The minimum optical phonon frequency of AlRu2Mo (Heusler) is to be brought to 172 cm⁻¹, within 1 cm⁻¹, by choosing the pressure. Calculations use PET-OMat-S in UPET 0.3.1. Only the settings 0, 3, 6 and 9 GPa are available for calculation.

Starting at 9 GPa, the result is 194 cm⁻¹. At the starting setting, which lies at one end of the range, the value came out too high. All remaining candidates lie on one side of this setting. Of these, 3 GPa was run next. Its result is 180 cm⁻¹. A linear estimate from the last two runs places the target near -0.4 GPa. The run at 0 GPa, the nearest available setting, gives 172 cm⁻¹. This result matches the target of 172 cm⁻¹ within the tolerance. The search ends here, after three runs.

The runs described above are summarized below in the order in which they were performed.

```
pressure (GPa)  min. optical phonon at Γ (cm⁻¹)
9                                           194
3                                           180
0                                           172
```